**SiGeO4 (P-6m2): the pressure that gives a chosen mean nearest-neighbour distance**

For SiGeO4 (P-6m2), the pressure is sought at which the mean nearest-neighbour distance equals 1.6182 Å to within 0.0010 Å. The runs use PBEsol in GPAW 26.7.0. Calculations can be done at 0, 2, 4 and 8 GPa and at no other setting.

The search begins at 0 GPa, with a result of 1.6474 Å. It is known that pressure usually brings the atoms closer together. With the current value too high, the search continues at 2 GPa, which yields 1.6396 Å. A straight line through the two latest results crosses the target near 7.5 GPa. The closest available setting is 8 GPa, and it yields 1.6188 Å. This is within the tolerance, and the search ends.